Which of 15 crystals that contain indium has a mean nearest-neighbour distance of 1.99 Å, within 0.03 Å, is determined by calculating the mean nearest-neighbour distance of one candidate at a time with vdW-DF3-opt1 in Quantum ESPRESSO 7.5. The candidates and their known mean atomic mass are listed below.

```
candidate  structure  mean atomic mass (u)
GaInSbAs      Pmc2_1                  95.3
Al2InNi3       P-3m1                  57.5
InNiSn        I4/mmm                  97.4
InCd2CuS4      I-42m                  66.4
In2Ge2Te5      P-3m1                 112.5
Ti3In         P4/mmm                  64.6
AlGaIn2O6      P-6m2                  42.2
InAlN2        Pmc2_1                  42.5
Zn2InCuS4      I-42m                  54.7
InCu5          P-62m                  72.1
AlIn6Sb7          R3                 112.0
InGeTe3        P-31m                 114.0
InNi       CsCl type                  86.8
GaInAsP       Pmc2_1                  72.6
ScGaIn2O6      P-6m2                  44.0
```

Earlier results show that for crystals that contain indium the mean nearest-neighbour distance is mostly larger when the mean atomic mass is higher. The choice of candidates follows this trend.

The search begins with GaInSbAs, which gives 2.58 Å. With the value too high, the next choice is ScGaIn2O6, whose mean atomic mass of 44.0 u is lower. The calculation gives 2.03 Å. As the result lies above the target, AlGaIn2O6 is chosen next for its lower mean atomic mass of 42.2 u. It yields 1.97 Å. The result agrees with the target of 1.99 Å within the tolerance, and this crystal is therefore the one that was sought.